Among 14 crystals that contain carbon, which one has an elastic constant C11 of 297.65 GPa, within 20.00 GPa? To answer this, we calculate the elastic constant C11 with PET-OMAD-S in UPET 0.3.1, one candidate after another. For each candidate, the formation energy has already been calculated. We collect these values here.

| candidate | structure | formation energy (eV/atom) |
|---|---|---|
| Ta2Nb2CN | P3m1 | -0.78 |
| ZrNbWC3 | P3m1 | -0.52 |
| Si2Ge2SnC | I-4m2 | 0.36 |
| Ta3NbC4 | I4/mmm | -0.68 |
| LiCSN | R3m | -0.34 |
| TaNbC | P3m1 | -0.60 |
| Sc2Zn2P2C | P-6m2 | -0.53 |
| ZrMoCN | P4/mmm | -0.86 |
| HfNbAlC | P-3m1 | -0.64 |
| Ge5C3 | P3m1 | 0.47 |
| HfTa2SiC4 | P3m1 | -0.03 |
| Nb3CN | R3m | -0.83 |
| Nb2SiC | R-3m | -0.52 |
| HfTi2C2N | P-3m1 | -1.29 |

The choice is guided by a trend. For crystals that contain carbon, those with a higher formation energy mostly show a lower elastic constant C11. First, Si2Ge2SnC is calculated. Its elastic constant C11 is 117.18 GPa. Too low. We move to a lower formation energy and select HfTa2SiC4, with -0.03 eV/atom. There the value is 290.68 GPa. This crystal meets the requirement, and the search ends.